How the strain along [0001] under uniaxial stress controls the uniaxial stress of AuSn (NiAs type)

We want the strain along [0001] under uniaxial stress at which AuSn (NiAs type) has a uniaxial stress of -1.49 GPa, give or take 0.10 GPa. To find it we run r2SCAN calculations with the unnamed code. We're limited here, because the only settings available for a run are -1, -0.5, +0.5 and +1 %.

Beginning at +0.5 %, the result is 0.63 GPa. The value so far is too high, and since more stretching needs more tensile stress, the next setting to try is -0.5 %, which gives -0.72 GPa. The linear estimate from the last two runs is about -1.07 %. We take -1 %, as close as we can get, which gives -1.48 GPa. That is within the tolerance of the target, so the search stops here.